Tuning the effective electron mass of Sr2HfTiO6 (P4/mmm) by pressure

For Sr2HfTiO6 (P4/mmm), we seek the pressure at which the effective electron mass equals 0.617 mₑ within 0.004 mₑ, using PBE calculations in SIESTA. For reference, the available settings are 0, 5, 10, 15 and 20 GPa, and no others.

The search starts at 0 GPa, with a result of 0.644 mₑ.

A value above the target at the outermost setting leaves settings on one side only. The next, 5 GPa, yields 0.615 mₑ.

The value is now close enough to 0.617 mₑ, and the search ends after two runs.